It is to be determined at which biaxial strain in the (001) plane a maximum zone-centre phonon frequency without LO shift of 389 cm⁻¹ ± 1 cm⁻¹ is obtained for LiZnP (half-Heusler). PBEsol calculations are run in VASP for this. Only the settings -2, -1, 0, +1 and +2 % can be used for the runs.

A starting run at 0 % yields 378 cm⁻¹.
This lies below the target. To see which way to go, a second run is made at +2 %, which gives 373 cm⁻¹.
Going this way led away from the target, so -1 % is calculated instead, with 390 cm⁻¹ as the result.
The target of 389 cm⁻¹ is reached within the tolerance. No further settings were tried.